Ba2ZrTiO6 (Amm2): mean nearest-neighbour distance as a function of strain along [100] under uniaxial stress

The question is at which strain along [100] under uniaxial stress the mean nearest-neighbour distance of Ba2ZrTiO6 (Amm2) reaches 2.1208 Å, within 0.0004 Å. Calculations with PET-MAD-S 1.6 in UPET answer it. The permitted settings are -1, -0.5, 0, +0.5 and +1 %. Runs at other settings are not possible.

Starting at 0 % gives a value of 2.1254 Å.

The value so far is too high. It is known that stretching a crystal usually moves its atoms apart. The next setting is chosen on the side this points to. That setting is -1 %. It gives 2.1207 Å.

This is close enough to the target. No further runs are needed.

Interpolation between the runs puts exactly 2.1208 Å at about -0.979 %.